Target: a band gap of 1.60 eV for InP (zinc blende), within 0.02 eV. To get there, the pressure is changed and each run is calculated in GPAW with HSE06@PBE. Before these calculations, all structures had been relaxed using PBEsol. Runs can be done only at 0, 1.5, 3 and 6 GPa.

Run 1, at 0 GPa, yields 1.33 eV. First run used the outermost setting, and the value was too low. That leaves settings on one side only. Next: 1.5 GPa, which gives 1.47 eV.

A straight line through the last two runs reaches the target at about 2.9 GPa. The nearest available setting is 3 GPa, which gives 1.59 eV. This meets the target of 1.60 eV. Search ends.